Tuning the elastic constant C11 of BaO (rock salt) by pressure

We search for the pressure that brings the elastic constant C11 of BaO (rock salt) to 189.69 GPa within 3.00 GPa, using PET-OMAD-S in UPET. Runs are available at 0, 1.5, 3 and 6 GPa and at no other setting.

A first calculation at 0 GPa gives 132.57 GPa. Because the first run sits at an extreme setting and falls short of the target, every remaining candidate lies on one side of it. The next run uses 3 GPa and yields 157.50 GPa.

Drawing a straight line through the last two results places the target near 6.9 GPa. We take 6 GPa, the nearest setting we can use, and obtain 188.31 GPa. This is within the tolerance, so the search ends.